The question addressed here is at which pressure the density of states near the Fermi level of ReMoS4 (P-6m2) equals 0.45 states/eV per atom to within 0.01 states/eV per atom. Calculations with LDA in PySCF are used to answer it. Before these calculations, all structures were relaxed with PBE+D3(BJ). The available runs are restricted to the settings 0, 1, 2 and 4 GPa.

At 0 GPa, the first run yields 0.54 states/eV per atom. Because the initial run was made at the extreme setting and its value was too high, the search could continue in one direction only. At 1 GPa the value is 0.51 states/eV per atom. The last step moved in the right direction but not far enough. The next run, at 4 GPa, goes further and gives 0.45 states/eV per atom. This lies within the tolerance, and the search is complete after three runs.

All calculations are collected in the following table, in order of execution.

```
pressure (GPa),DOS within 0.2 eV of the Fermi level (states/eV per atom)
0,0.54
1,0.51
4,0.45
```